Goal: a surface energy of 0.17 J/m², within 0.01 J/m², among 10 films with (001) faces that contain chlorine. The surface energy comes from PBEsol calculations in Quantum ESPRESSO, one candidate at a time.

Earlier calculations already give the mean nearest-neighbour distance for every candidate. These values are collected in the following table.

| candidate | crystal structure | film | mean nearest-neighbour distance (Å) |
|---|---|---|---|
| Hg2P3Cl(001) | C2/c | 7.5 Å | 2.37 |
| CaCl2(001) | Pnnm | 6.2 Å | 2.61 |
| AgCl(001) | rock salt | 8.2 Å | 2.70 |
| Na5Br2Cl3(001) | C2/m | 12.8 Å | 2.76 |
| CsCl(001) | rock salt | 3.4 Å | 3.44 |
| BiSeCl(001) | Pnma | 11.2 Å | 2.80 |
| LiCl(001) | rock salt | 12.7 Å | 2.48 |
| BaCl2(001) | Pnma | 14.0 Å | 3.04 |
| NaCl(001) | rock salt | 8.4 Å | 2.78 |
| KCl(001) | rock salt | 12.5 Å | 3.10 |

Among films with (001) faces that contain chlorine, the mean nearest-neighbour distance and the surface energy have mostly moved in opposite directions in earlier results: where the mean nearest-neighbour distance is larger, the surface energy is usually lower. The search uses this as a guide.

The calculation for Hg2P3Cl(001), the first candidate, gives 0.75 J/m².

The result is above the target. I turn to a crystal with a larger mean nearest-neighbour distance, CsCl(001) (3.44 Å), which gives 0.11 J/m².

The value falls short, so I move to KCl(001), where the mean nearest-neighbour distance is smaller (3.10 Å). It gives 0.13 J/m².

The last two results, on a straight line, call for a mean nearest-neighbour distance near 2.42 Å. LiCl(001) comes closest with 2.48 Å and gives 0.18 J/m².

This is the crystal that was looked for, so the search ends here.